This search goes through 12 crystals that contain aluminium to find one with a minimum direct gap of 1.831 eV within 0.200 eV. The calculations use HSE06@PBE in GPAW, one crystal at a time. Structural relaxation had been done separately, with PBE, prior to the calculations reported here.

For all candidates, the mean atomic mass is known in advance. The values are as follows.

\begin{tabular}{lr}
\hline
candidate & mean atomic mass (u) \\
\hline
Al2Ga2InAs2P3 (Cm) & 55.1 \\
Al3GaAs3P (Cm) & 50.8 \\
Al5GaP6 (Cm) & 32.5 \\
Ca2NbAlO6 (P4/mmm) & 29.6 \\
YAl2BiO6 (R32) & 44.8 \\
YAl3B2N6 (P3m1) & 23.0 \\
YAl3O6 (R3) & 26.6 \\
Al2InP3 (P3m1) & 43.6 \\
Al5GaP6 (P31m) & 32.5 \\
NbAlC2 (P6\_3mc) & 36.0 \\
Al2GaInN4 (P-42m) & 36.8 \\
LuAl3O6 (R-3) & 35.2 \\
\hline
\end{tabular}

Earlier results for crystals that contain aluminium show that those with a higher mean atomic mass mostly have a smaller minimum direct gap. This guides the choice of the next candidate.

We start with Al2InP3, which gives 2.534 eV. This is too high, so a crystal with a higher mean atomic mass is next: YAl2BiO6, whose mean atomic mass is 44.8 u. It gives 3.824 eV. The result for YAl2BiO6 moved away from the target, against the rule of thumb. The mean atomic mass is evidently not all that counts, and the search continues. Since the value is too high, the next candidate is Al2Ga2InAs2P3, with a higher mean atomic mass of 55.1 u. Its result is 1.835 eV. This crystal therefore meets the requirement, which completes the search.